# Data on Na3ClO (Pm-3m): biaxial strain in the (001) plane and the resulting minimum optical phonon frequency

The question is which biaxial strain in the (001) plane gives Na3ClO (Pm-3m) a minimum optical phonon frequency of 76.81 cm⁻¹, within 2.00 cm⁻¹. It is answered by calculations with LDA, carried out in the unnamed plane-wave code. Calculations are available only at the following settings: -1, 0, +1 and +2 %.

A first calculation at 0 % gives 80.53 cm⁻¹.
This is too high, and one run does not show which way to move, so a second run is made at -1 %. It gives 83.42 cm⁻¹.
A straight line through the last two runs reaches the target at about +1.3 %. The nearest available setting is +1 %, which gives 72.49 cm⁻¹.
Neither 0 % nor +1 %, which are neighbouring settings, gives a result within the tolerance, although the target of 76.81 cm⁻¹ lies between their values. The better of the pair is 0 %, giving 80.53 cm⁻¹. Interpolating linearly, the target would be met at about +0.5 %.

The following table gives each of these runs in turn, in the order in which they were carried out.

| strain (%) | min. optical phonon at Γ (cm⁻¹) |
|---|---|
| 0 | 80.53 |
| -1 | 83.42 |
| 1 | 72.49 |